For WMoO6 (P4/mmm), I look for the biaxial strain in the (001) plane at which the mean nearest-neighbour distance comes to 1.918 Å, within 0.001 Å, using PBE in the unnamed plane-wave code. The available runs cover 0, +0.5, +1 and +1.5 %, with nothing in between.

I start at 0 % and get 1.909 Å. At this point the result is too low, and stretching a crystal usually moves its atoms apart. That points to +0.5 %, and the run there gives 1.914 Å.

A straight line through the last two runs reaches the target at about +0.90 %. The nearest setting available is +1 %, and it gives 1.918 Å. This lies within the tolerance, so I stop the search.